Identification of a crystal with a given volume per atom among crystals that contain nickel

Calculations with PBE in VASP are used to find, among 9 crystals that contain nickel, one with a volume per atom of 20.8 Å³ within 0.3 Å³. Each calculation treats a single candidate.

The table below gives the known mean atomic mass of every candidate.

| candidate | structure | mean atomic mass (u) |
|---|---|---|
| Al4CoNi3 | R3 | 42.87 |
| MnFeCo2Ni2Pt2 | Pmmm | 92.02 |
| MnCo2Ni2Pt2Ru | P4/mmm | 97.68 |
| Mn5In4Ni10Sb | R-3m | 72.13 |
| NdNi2Sb2 | P4/nmm | 101.03 |
| DyCo5Ni4Ge4 | I4/mcm | 70.18 |
| LaNi2Sn2 | P4/nmm | 98.74 |
| FeNi3 | C2/m | 57.98 |
| Ni2RuGe | Heusler | 72.77 |

In earlier results for crystals that contain nickel, the mean atomic mass and the volume per atom mostly rise together, a higher mean atomic mass corresponding to a larger volume per atom. This trend directs the search. The search begins with Ni2RuGe. Its volume per atom is 12.5 Å³. The result falls short of the target. The next candidate is therefore LaNi2Sn2, whose mean atomic mass is higher at 98.74 u. Its result is 20.6 Å³. This is the crystal that was looked for, and the search stops here.